# Which pressure gives LiCl (rock salt) the wanted density

I want to know at which pressure the density of LiCl (rock salt) reaches 2.42 g/cm³, within 0.02 g/cm³. I answer this with PBEsol calculations in VASP. The available runs cover 0, 2.5, 5 and 7.5 GPa and nothing in between.

The run at 0 GPa comes out at 2.17 g/cm³. At this point the value was too low, and it is known that pressure raises the density. Following that, I tried 5 GPa, which gave 2.43 g/cm³.

This lies close enough to the target of 2.42 g/cm³, and I stopped after two runs. An interpolation between the runs puts exactly 2.42 g/cm³ at about 4.81 GPa.